The task is to find a pressure for Cu2PBr (P-6m2). At that pressure, the lattice parameter a should be 3.8895 Å, within 0.0040 Å. Calculations with PBE+D3(BJ) in VASP answer this. The settings at which a calculation may be performed are restricted to 0, 2, 4 and 6 GPa.

The first result is 3.8679 Å. It comes from the run at 4 GPa. So far the result was too low. It is known that pressure usually shortens the lattice parameters. That pointed to 0 GPa as the next setting. The run gave 3.9204 Å.

A linear estimate puts the target near 2.4 GPa. The nearest setting available is 2 GPa. There the result is 3.8919 Å. The target is met within the tolerance. That ends the search after three runs.